# Screening crystals with the fluorite structure for a chosen static permittivity

This section searches 9 crystals with the fluorite structure for a static permittivity of 27, within 1. Each candidate is calculated in turn with LDA in VASP. Earlier calculations give the band gap for every candidate. They are listed below.

```
candidate  band gap (eV)
CeO2                 2.0
SiO2                 1.8
PbF2                 4.2
SnF2                 3.1
CdF2                 3.0
BaCl2                5.3
MgF2                 6.5
SrF2                 6.9
ZrO2                 3.3
```

Among crystals with the fluorite structure, a larger band gap mostly goes with a lower static permittivity. The search uses this to pick candidates. Candidate 1 is SrF2, with a static permittivity of 6. The target is higher than this. A smaller band gap is needed. MgF2, with 6.5 eV, yields 8. By a straight line through the last two points, the target lies near a band gap of 2.7 eV. Of the candidates left, CdF2 is closest, with 3.0 eV. It yields 7. For CdF2, the value went the wrong way. The band gap alone does not decide the outcome. The search continues. Since the value falls short of the target, a candidate with a smaller band gap is chosen, namely CeO2 (2.0 eV). The calculation yields 27. This is within the tolerance. This crystal is the one sought.